We want to know at which share of Sb replaced by As the band gap of Ga2SbP (P-4m2) comes to 0.23 eV, give or take 0.04 eV. The calculations were done with PBE in the unnamed code. Keep in mind that we can run it at 0, 33.3, 66.7 and 100 %, and at no other setting.

Starting at 0 %, the result was 0.00 eV. Next comes 66.7 %, with a result of 0.50 eV. The reason for this choice is that the first run, at an end of the available settings, gave a value that was too low, which leaves only one side open. The linear estimate from the two latest runs is about 31 %. At 33.3 %, the nearest setting available, the result was 0.22 eV. That meets the target within the tolerance, so there was no need to go further. In all, the search used three runs.